There are 11 crystals that contain carbon to choose from. The aim is an estimated Vickers hardness of 20.95 GPa, within 0.40 GPa. Candidates are calculated one after the other with PBEsol in Quantum ESPRESSO 7.5. For each candidate, earlier calculations provide the formation energy. The table collects these values.

| candidate | structure | formation energy (eV/atom) |
|---|---|---|
| Ge5SnC6 | P31m | 0.452 |
| Si3SnC4 | P-43m | 0.073 |
| Si4SnC5 | I-4 | -0.036 |
| SnC | zinc blende | 0.755 |
| Ge3C | P-4m2 | 0.526 |
| InSiCN | P3m1 | -0.123 |
| AlIn2Si3C3N3 | P31m | -0.376 |
| SiSn3C4 | P-43m | 0.560 |
| SiC | zinc blende | -0.273 |
| GeSn5C6 | P31m | 0.705 |
| Al2InSi3C3N3 | P31m | -0.623 |

Within crystals that contain carbon, crystals with a higher formation energy mostly show a lower estimated Vickers hardness. This comes from earlier results. It guides which candidate we try. We start with SiSn3C4. The calculation gives 15.47 GPa. This is below the target. A lower formation energy should help. Si3SnC4 has a formation energy of 0.073 eV/atom, and its result is 22.30 GPa. The value lies above the target. So the next candidate should have a higher formation energy. We take Ge5SnC6, whose formation energy is 0.452 eV/atom. The result is 20.97 GPa. The value meets the target of 20.95 GPa. The search ends with this crystal.